Task: determine the biaxial strain in the (100) plane for which the volume per atom of CdAgIrSn (P2_1) equals 19.438 Å³ to within 0.040 Å³, using PBE calculations in VASP. The available settings are -1.6, -0.8, 0, +0.8 and +1.6 %. Runs cannot be performed anywhere else.

A first calculation at -0.8 % yields 19.075 Å³.
At present the value is too low. It is known that stretching a crystal usually gives it more volume, so the search moves to +0.8 %. This gives 19.456 Å³.
That lies within the tolerance, and the search is complete after two runs.